Goal: pick, from 8 films that contain indium, a crystal with a surface energy of 0.534 J/m² within 0.040 J/m². The surface energy comes from PBE runs in Quantum ESPRESSO 7.5, one candidate at a time. For each candidate, the mean nearest-neighbour distance is known from earlier calculations and appears in the following table.

```
candidate       crystal structure   film  mean nearest-neighbour distance (Å)
CsInI2(10-10)               P-3m1  9.0 Å                                 3.42
In2B(001)                    Pnnm  3.8 Å                                 2.21
Ga2In3P5(100)               I-4m2  6.1 Å                                 2.47
In5As2P3(100)               I-4m2  8.6 Å                                 2.59
InN(110)              zinc blende  5.4 Å                                 2.11
Al2InN3(11-20)               P3m1  6.5 Å                                 1.88
AlInBi2(11-20)               R-3m  6.4 Å                                 2.93
In4Au(110)                   Ccce  8.6 Å                                 2.83
```

For films that contain indium, earlier results link a larger mean nearest-neighbour distance to a lower surface energy in most cases, and the search follows this trend.

We start with In4Au(110), which gives 0.449 J/m².

To raise the value, we pick a crystal with a smaller mean nearest-neighbour distance, In5As2P3(100) at 2.59 Å. It gives 0.515 J/m².

That result matches the target within the tolerance, and this crystal is the one the search looks for.